# AlInB2Sb4 (P-4m2): finding the biaxial strain in the (110) plane that gives a chosen density

The task is to find the biaxial strain in the (110) plane that gives AlInB2Sb4 (P-4m2) a density of 5.255 g/cm³, to within 0.010 g/cm³. The density is calculated with PET-OMat-S in UPET 0.3.1. Only the settings -2, -1, 0, +1 and +2 % can be computed.

A first calculation at −1 % gives 5.395 g/cm³. The value so far is too high. It is known that stretching a crystal usually lowers its density. The next setting is therefore 0 %, on the side this points to. It gives 5.342 g/cm³. The last two runs define a straight line. It meets the target at roughly +1.6 %, so the next run is at +2 %. The value is 5.254 g/cm³. With this result the target is met within the tolerance. In total the search took three runs.